Sought: the share of P replaced by Sb at which In3AsP2 (P3m1) has a mean nearest-neighbour distance of 2.7779 Å, within 0.0090 Å. Calculations with PBE in VASP. Only the settings 0, 25, 50, 75 and 100 % are available for runs.

First run at 50 % gives 2.6658 Å. Too low, direction unknown from one run. Second run at 0 % gives 2.5954 Å. Wrong direction. Next 100 %, on the other side: 2.7739 Å. The search is complete after three runs, as this result lies within tolerance.